# Which of the crystals of space group P4/mmm has the wanted maximum zone-centre phonon frequency without LO shift

Let us find, among 14 crystals of space group P4/mmm, one whose maximum zone-centre phonon frequency without LO shift is 97 cm⁻¹ within 20 cm⁻¹. We calculate the candidates one by one with PET-OMat-S in UPET 0.3.1. To guide the choice, we use the mean atomic mass, which is known for all candidates:

| candidate | mean atomic mass (u) |
|---|---|
| Fe2Pd9Pt | 105.38 |
| ZnSnSeS | 73.78 |
| Mn5Ni2Pt3 | 97.73 |
| CaFe2PbO6 | 45.50 |
| TaNb3 | 114.92 |
| GePbTeSe | 121.60 |
| InAu2Pd | 153.79 |
| Mn4FeCo3 | 56.55 |
| ZnAl3Pt12 | 155.46 |
| Ru6SiGe | 88.39 |
| Ba2MgHgO4 | 70.44 |
| Sc2Ga8Cu | 64.66 |
| Mn2Fe5Co3 | 56.59 |
| Co5Ni2Pt3 | 99.73 |

This trend holds for crystals of space group P4/mmm in earlier results: a higher mean atomic mass mostly comes with a lower maximum zone-centre phonon frequency without LO shift. It helps us decide which candidate to try.

Starting with Ru6SiGe, we get 271 cm⁻¹. That's above the target. Next is GePbTeSe, whose mean atomic mass is higher at 121.60 u, and it gives 96 cm⁻¹. So this crystal is the one we were looking for.